The question for this part of the work was at what biaxial strain in the (001) plane the volume per atom of TbAl4 (Imma) comes to 18.80 Å³, within 0.04 Å³. We answered it with MACE-MPA-0 calculations in MACE 0.3.16. The calculations could only be carried out at -3, -2, -1 and 0 %, so the answer has to be read from these settings.

The first run, at −2 %, gave 18.55 Å³. Since stretching a crystal usually gives it more volume, and the value found so far was too low, the search shifted to −1 %, where the result was 18.79 Å³. That is close enough to the target of 18.80 Å³, and no further runs were needed.